The question considered here is which pressure brings the lattice parameter c of TiSiO4 (P-3m1) to 9.4264 Å, to within 0.0050 Å. It is answered by calculations in VASP 6.6.1 with r2SCAN. Runs were possible at 0, 2, 4, 6 and 8 GPa only, and the discussion below is confined to these settings.

Beginning at 0 GPa, the first run returns 9.5008 Å.
At 4 GPa, the calculation gives 9.4485 Å. This setting was selected because the preceding value was too high and because pressure usually shortens the lattice parameters.
The straight line defined by the last two results crosses the target at roughly 5.7 GPa. The run at 6 GPa, the nearest setting, gives 9.4271 Å.
As this value is within the tolerance of the target, the search is concluded, having required three runs in total.